Which of these 15 crystals of space group P3m1 that contain nitrogen has a minimum direct gap of 5.25 eV, within 0.20 eV? I answered this with GLLB-SC calculations in GPAW, one candidate after another. The crystal structures were relaxed beforehand with PBE, not with the method used here.

Each candidate is listed with its mean atomic mass, known beforehand.

```
candidate	mean atomic mass (u)
ScAlN2	25.0
Al7GaN8	23.2
ScAl3N4	22.7
Al2GaInN4	36.8
GaInN2	53.1
MgSiN2	20.1
AlGa2N3	34.7
Al5InN6	27.8
ScBN2	20.9
Al3In2BN6	33.8
ZnSiN2	30.4
Sc2Al3BN6	22.1
YAl3N4	28.2
YAl5N6	25.7
TiHgN2	69.1
```

Among crystals of space group P3m1 that contain nitrogen, a higher mean atomic mass has mostly gone with a smaller minimum direct gap in earlier results, so I let that guide which candidate to try.

My first calculation is for YAl3N4. The result is 4.61 eV.

To bring the value up I go to a lower mean atomic mass: Al7GaN8 at 23.2 u gives 5.30 eV.

This crystal meets the target within the tolerance, and I stopped after two runs.